We have 11 crystals that contain calcium and want the one whose elastic constant C13 is 46 GPa, give or take 2 GPa. Using MACE-MPA-0 in MACE, we compute the elastic constant C13 candidate by candidate.

From earlier calculations we already know the formation energy of each candidate:

```
candidate           formation energy (eV/atom)
Ba4CaO5 (I4/m)                         -2.6334
CaLiNiP2 (I-4m2)                       -0.8471
CaMg4Zr (P-6m2)                         0.0384
CaPbSb4O12 (P-31m)                     -1.8515
CaHfAl2O6 (P4/mmm)                     -3.0412
CaTaB4C4 (P4/m)                        -0.0677
CaCu2SnSe4 (I-42m)                     -0.6461
CaAl2PbO6 (P4/mmm)                     -2.3621
CaHfAs2 (R-3m)                         -1.1436
Ca2MgP2O8 (R-3m)                       -2.8624
SrCaRh3O8 (R3m)                        -1.6166
```

Earlier results give a guide for crystals that contain calcium: when the formation energy is higher, the elastic constant C13 is mostly lower. First up is Ca2MgP2O8, with an elastic constant C13 of 68 GPa. Above the target, so we choose CaPbSb4O12, whose formation energy of -1.8515 eV/atom is higher, and obtain 47 GPa. That is within the tolerance, so the search is over.